Problem: find the share of Ru replaced by Ir at which the density of Al6NiRh3Ru2 (Pmmm) reaches 9.4 g/cm³ within 0.1 g/cm³. The density is calculated with PBE in the unnamed plane-wave code. Only the settings 0, 25, 50, 75 and 100 % can be computed.

Run 1: at 0 %, result 7.6 g/cm³. With 25 %, the next run gives 8.1 g/cm³. This setting was chosen because the first run, made at the outermost available setting, gave a value below the target, which leaves settings on one side only. The linear estimate based on the last two runs is 90 %. At 100 %, the nearest setting available, the result is 9.4 g/cm³. With this result the target of 9.4 g/cm³ is reached within the tolerance, and the search stops.